## Which biaxial strain in the (001) plane gives Li6MoSiO8 (Pm) the wanted volume per atom

Goal: a volume per atom of 10.791 Å³ for Li6MoSiO8 (Pm), within 0.030 Å³, by choice of biaxial strain in the (001) plane. The runs are done with PBE in CP2K. Only the settings -1.5, 0, +1.5 and +3 % are available for runs.

The first run, at 0 %, gives 11.023 Å³. It is known that stretching a crystal usually gives it more volume. The value so far is too high, so the next run uses -1.5 %, with a result of 10.799 Å³. This falls within the tolerance. The search is complete after two runs.